Finding the pressure that gives Y2AlIn2N5 (Imm2) the band gap we want

Here we're looking for the pressure that gives Y2AlIn2N5 (Imm2) a band gap of 1.566 eV, within 0.020 eV. The calculations are done with PBE in Quantum ESPRESSO 7.5. We can only run it at 0, 3, 6 and 9 GPa, so those are the settings to pick from.

At 0 GPa, the result is 1.334 eV. Here the first run already used the outermost setting and landed too low. With only one side left to try, we take 3 GPa, and the result is 1.445 eV. From a straight line through the last two runs, the target should be around 6.3 GPa. We run at 6 GPa, the nearest available setting, and get 1.552 eV. At 6 GPa the result is 1.552 eV, within range of 1.566 eV. We're done after three runs.